**Band gap of ZrHfSe4 (single layer) and the strain along a shortest lattice vector under uniaxial stress required for a given value**

At what strain along a shortest lattice vector under uniaxial stress does the band gap of ZrHfSe4 (single layer) reach 0.437 eV, within 0.008 eV? Calculations with PBE in CP2K are used to answer this. The geometries were taken from an earlier relaxation with PBEsol. Only the settings -1.5, 0, +1.5 and +3 % may be used for the runs.

At 0 %, the starting point, the result is 0.416 eV. With the value too low and only one run available, the direction is unknown, and a second run at +3 % returns 0.455 eV. A linear estimate from the last two results places the target near +1.6 %. The closest setting that can be used is +1.5 %, which yields 0.435 eV. That result lies within the tolerance, and the search is complete.